The aim is to find, among 12 crystals that contain aluminium, one with a band gap of 0.9 eV to within 0.1 eV. Each candidate was calculated in turn with PBEsol in FLEUR MaX-R8.1. The geometries used here come from an earlier relaxation with PBE.

For all candidates the mean atomic mass is already available:

| candidate | mean atomic mass (u) |
|---|---|
| AlCdNiCu (F-43m) | 65.41 |
| AlGaSbP (R3m) | 62.36 |
| Sc2AlGaP4 (P4/mmm) | 38.81 |
| Ga3AlN4 (C2/m) | 36.52 |
| Al4As3P (P3m1) | 45.46 |
| Al3Ni2Rh (P4/mmm) | 50.21 |
| AlRh (CsCl type) | 64.95 |
| Li2AlBS4 (I-4) | 22.49 |
| AlP (P6_3/mmc) | 28.98 |
| AlInO3 (R3c) | 37.96 |
| Al2GaN3 (P3m1) | 27.62 |
| AlGa5N6 (P31m) | 38.30 |

Among earlier results for crystals that contain aluminium, those with a higher mean atomic mass mostly have a smaller band gap, which guides the choice here.

First up is AlRh: its band gap comes out at 0.0 eV. Too low. A lower mean atomic mass should help, so Al3Ni2Rh (50.21 u) comes next, giving 0.0 eV. The result is below the target, so we moved to Sc2AlGaP4, whose mean atomic mass is lower at 38.81 u. It gives 0.0 eV. Below the target, hence a lower mean atomic mass: Al2GaN3, with 27.62 u, gives 2.8 eV. Linearly, the target should lie at a mean atomic mass of about 35.21 u. The nearest remaining crystal is Ga3AlN4 (36.52 u), which gives 0.9 eV. That identifies the crystal sought, and no further candidates are needed.